Task: find the biaxial strain in its plane at which the mean nearest-neighbour distance of WMo2S6 (single layer) reaches 2.4215 Å, within 0.0008 Å. Each run calculates the mean nearest-neighbour distance with rev-vdW-DF2 in CP2K. Each run must use one of the following settings: 0, +0.8, +1.6 and +2.4 %.

Starting at +2.4 %, the result is 2.4278 Å. It is known that stretching a crystal usually moves its atoms apart. As the value so far is too high, +0.8 % is chosen next and yields 2.4163 Å. Drawing a straight line through the last two runs puts the target at about +1.52 %. The run at +1.6 %, nearest to it, gives 2.4219 Å. The result lies within the tolerance of the target, and the search stops after three runs.

All runs from the steps above are collected here in the order of execution.

```
strain (%)  mean nearest-neighbour distance (Å)
2.4                                      2.4278
0.8                                      2.4163
1.6                                      2.4219
```